## Searching among crystals of two elements for a given minimum direct gap

Our task is to find, among 14 crystals of two elements, a crystal whose minimum direct gap equals 3.3 eV within 0.3 eV. Calculations with GLLB-SC in GPAW 26.7.0 are carried out for one candidate at a time. The crystal structures used here had previously been relaxed with r2SCAN+rVV10.

Each candidate's mean atomic mass is known already, and the table below lists it.

| candidate | mean atomic mass (u) |
|---|---|
| PbO (Pbcm) | 111.60 |
| BN (P-6m2) | 12.41 |
| PbS (Cmcm) | 119.63 |
| MoO3 (P2_1/m) | 35.99 |
| HC (P-3m1) | 6.51 |
| CdI2 (CdI2 type) | 122.07 |
| BN (Fmm2) | 12.41 |
| GeO (P4/nmm) | 44.31 |
| PbS (rock salt) | 119.63 |
| WSe2 (P6_3/mmc) | 113.93 |
| B2Te3 (R-3c) | 80.88 |
| PbS (P6_3mc) | 119.63 |
| ZrI2 (Pmn2_1) | 115.01 |
| SnSe (Pnma) | 98.84 |

Earlier results for crystals of two elements show that those with a higher mean atomic mass mostly have a smaller minimum direct gap. This guides the choice of the next candidate. The search starts at BN (P-6m2), whose calculated minimum direct gap is 7.6 eV. Too high a value calls for a higher mean atomic mass. The next candidate is SnSe, at 98.84 u, and it yields 1.4 eV. A straight line through the last two results puts the target at a mean atomic mass of about 72.35 u. Of the remaining candidates, B2Te3 comes nearest (80.88 u), and it gives 0.8 eV. The result for B2Te3 has moved away from the target, contrary to the rule of thumb. Evidently the mean atomic mass is not all that determines the outcome. The search continues. As the result is too low, we proceed to MoO3, whose mean atomic mass of 35.99 u is lower. The calculation gives 4.4 eV. Assuming a straight-line relation between the last two results, we arrive at a mean atomic mass of about 49.71 u. Taking GeO, at 44.31 u the nearest remaining, we find 3.1 eV. This crystal is therefore the one sought, and the search ends here.